For TiTaSi3Ge (C2), we searched for the pressure that brings the lattice parameter c to 4.947 Å, allowing a deviation of 0.002 Å, using PBEsol as implemented in VASP 6.6.1. Runs are available at 0, 1.5, 3, 4.5 and 6 GPa and at no other settings.

Beginning at 4.5 GPa, we find 4.912 Å. The value so far is too low. Since pressure usually shortens the lattice parameters, the next run moved to 1.5 GPa, which gave 4.935 Å.

From a straight line through the last pair of results, the target should be reached near -0.1 GPa. The nearest setting available to us is 0 GPa, and it yields 4.947 Å. This is close enough to 4.947 Å to satisfy the tolerance, and the search stops at this point.